Surface energy search among films that contain tungsten

The surface energy of 13 films that contain tungsten is calculated one by one with EAM (LAMMPS) until one reaches 1.8 J/m² within 0.1 J/m².

Known values of mean nearest-neighbour distance from previous calculations, per candidate:

| candidate | crystal structure | film | mean nearest-neighbour distance (Å) |
|---|---|---|---|
| Ta2W3Mo(010) | Cmm2 | 6.8 Å | 2.74 |
| W3Mo4(001) | C2/m | 10.5 Å | 2.69 |
| TaW3Mo(010) | Fmm2 | 9.0 Å | 2.73 |
| TaAgW3(010) | Cm | 9.1 Å | 2.72 |
| TaW3(110) | Fm-3m | 4.5 Å | 2.72 |
| Ta2WMo2(010) | Fmmm | 6.9 Å | 2.74 |
| ReW4(0001) | R-3m | 9.1 Å | 2.66 |
| Ta4WMo5(110) | P4/mmm | 6.8 Å | 2.74 |
| TaW5(100) | P2/m | 8.2 Å | 2.68 |
| WMo3(0001) | R-3m | 4.6 Å | 2.61 |
| WMo2(001) | Cmcm | 11.1 Å | 2.71 |
| AgW3(010) | Immm | 8.8 Å | 2.75 |
| Cu5W(10-10) | P6_322 | 7.7 Å | 2.49 |

Guide for the search: in earlier results for films that contain tungsten, surface energy mostly falls as mean nearest-neighbour distance rises, a larger mean nearest-neighbour distance going with a lower surface energy.

The first candidate, TaW5(100), gives 3.2 J/m². Above target, so larger mean nearest-neighbour distance next: AgW3(010), mean nearest-neighbour distance 2.75 Å, gives 1.8 J/m². Accepted as the crystal looked for. Total: two runs.